## Matching a wanted density among crystals of space group C2

Among 11 crystals of space group C2, we search for one with a density of 5.56 g/cm³, within 0.06 g/cm³, calculating each candidate in turn with PET-OMat-S in UPET.

Below, each candidate appears with its known mean atomic mass.

```
candidate     mean atomic mass (u)
NaFeP2S7                      33.2
ZnCdCu4Sn2S8                  57.9
Ag6TeSCl2                     87.8
AgAu2Pt3                     181.2
Al3GaFe2                      43.7
Cd2Sn2As3P                    89.7
Zn2Si2As3P                    55.3
Si3Ge5Pb2                     86.2
Al2GaIn2As5                   72.8
In2TeS2                       84.3
V2MnCuSe7                     70.3
```

Earlier results for crystals of space group C2 show that those with a higher mean atomic mass mostly have a higher density as well. This trend guides the choice of candidates. We begin with In2TeS2, which gives 5.30 g/cm³. The result falls short. The next candidate, Si3Ge5Pb2, has a higher mean atomic mass of 86.2 u and yields 5.56 g/cm³. Si3Ge5Pb2 gives 5.56 g/cm³, close enough to 5.56 g/cm³, so we stop here.